The task is to find the pressure that brings the volume per atom of Ca2ClF3 (R3m) to 16.2 Å³, within 0.1 Å³. Calculations with PBE in Quantum ESPRESSO answer it. We restrict the search to 0, 2, 4 and 6 GPa, since the setup allows runs at these settings only.

We start at 0 GPa and get 17.4 Å³. The result so far is too high. Since pressure lowers the volume per atom, the search moves to 2 GPa, which gives 16.7 Å³.

By a linear estimate, the target lies at about 3.4 GPa. The run at 4 GPa, the nearest available setting, gives 16.2 Å³. This falls within the tolerance, which completes the search in three runs.